At which thickness of a film with (11-20) faces does the minimum direct gap of ZnSiN2 (P3m1) come to 0.85 eV, within 0.01 eV? We answer this with PBE calculations in VASP. The settings we can compute are limited to 4.6, 7.7, 10.7 and 13.8 Å.

To begin with, we calculate at 4.6 Å and get 1.12 eV. A first run at the outermost setting gave a value that was too high. The only way to go from there is toward the other end, so we tried 7.7 Å next and got 1.05 eV. The last step helped but did not go far enough, so we move on to 10.7 Å. The result there is 0.93 eV. The direction was right, the distance too short. A run further along at 13.8 Å gives 0.85 eV. That falls within the tolerance, which finishes the search after four runs.